For FeNi2Pt (Pmma), the uniaxial stress depends on the strain along [100] under uniaxial stress. Runs with PBEsol in VASP are used to find where it equals 3.0 GPa, within 0.7 GPa. The available runs are limited to -2.4, -1.2, +1.2 and +2.4 %.

We begin at −1.2 %. The result is −3.7 GPa. The value so far is too low. It is known that more stretching needs more tensile stress. The next setting is therefore +1.2 %, on the side this points to. It gives 3.2 GPa. This meets the target of 3.0 GPa within the tolerance. The search stops after two runs.